Finding the strain along [001] under uniaxial stress that gives ScNbO4 (Pmn2_1) a target volume per atom

I wanted to find the strain along [001] under uniaxial stress at which ScNbO4 (Pmn2_1) has a volume per atom of 11.96 Å³, give or take 0.01 Å³, and used PET-OMat-S in UPET 0.3.1 to get there. Keep in mind that I can only compute at -3, -2, -1 and 0 %.

First I tried 0 %. That gives 11.98 Å³.
So far the value is too high. We know that stretching a crystal usually gives it more volume, so the next setting I tried was −2 %. It gave 11.86 Å³.
The target falls between −2 % and 0 %. At −1 %, between them, I get 11.92 Å³.
The target of 11.96 Å³ lies between the results for −1 % and 0 %, which are neighbouring settings, but neither result is within the tolerance. The closer one is 0 %, with 11.98 Å³. A straight line between the two results reaches the target at about −0.3 %.

To sum up, here is each run in the sequence I carried them out:

```
strain (%),volume per atom (Å³)
0,11.98
-2,11.86
-1,11.92
```